We want to know at which biaxial strain in the (0001) plane the effective electron mass of GaInS2 (R3m) reaches 0.179 mₑ, within 0.003 mₑ. We answer this with r2SCAN+D4 calculations in VASP. The atomic positions and cell shapes had already been relaxed with PBE+D3(BJ), not with the method used for these calculations. Runs are available at -2, 0, +1 and +2 % and at no other settings.

The search opens with a run at 0 %, which gives 0.188 mₑ. This is too high. With a single run we cannot tell which direction to move, so a second run is made at +2 %. It gives 0.169 mₑ. The linear estimate from the last two runs is about +0.9 %. The nearest setting we can use is +1 %, and it gives 0.180 mₑ. The result is close enough to the target of 0.179 mₑ, and no further runs are needed.

The table below lists every run described above, in the order in which it was made.

```
strain (%)  electron mass (mₑ)
0                        0.188
2                        0.169
1                        0.180
```